In this exercise we look for the biaxial strain in the (0001) plane at which BaGeF6 (R-3m) has a maximum zone-centre phonon frequency without LO shift of 584.09 cm⁻¹, within 0.60 cm⁻¹. The calculations are done with PBE in GPAW. We are restricted to the settings 0, +0.8, +1.6 and +2.4 %, and no other runs can be performed.

At +1.6 %, the starting point, the result is 588.02 cm⁻¹.
We are above the target and do not yet know the direction to move in, so we calculate at 0 % as well and get 596.42 cm⁻¹.
Drawing a straight line through the last two results, we expect the target near +2.35 %. We therefore run at +2.4 %, the closest setting available, and obtain 584.25 cm⁻¹.
That is close enough to 584.09 cm⁻¹ to meet the tolerance, and the search is therefore finished.